Finding the biaxial strain in the (001) plane at which CuAg5Sn2 (Pm) reaches a target volume per atom

The aim was to find the biaxial strain in the (001) plane that brings the volume per atom of CuAg5Sn2 (Pm) to 17.54 Å³, within a tolerance of 0.02 Å³, on the basis of PBEsol calculations carried out in the unnamed plane-wave code. Runs can be carried out only at 0, +0.8, +1.6 and +2.4 %, with no intermediate settings.

Starting at 0 %, we obtain 17.49 Å³.

It is known that stretching a crystal usually gives it more volume. As the value reached so far is too low, the search moves to the side this points to, where +0.8 % gives 17.58 Å³. Between the neighbouring settings 0 % and +0.8 %, the result passes through the target of 17.54 Å³, yet neither of them lies within the tolerance. The setting +0.8 % comes closest, giving 17.58 Å³, and a straight line between the two results reaches the target at about +0.44 %.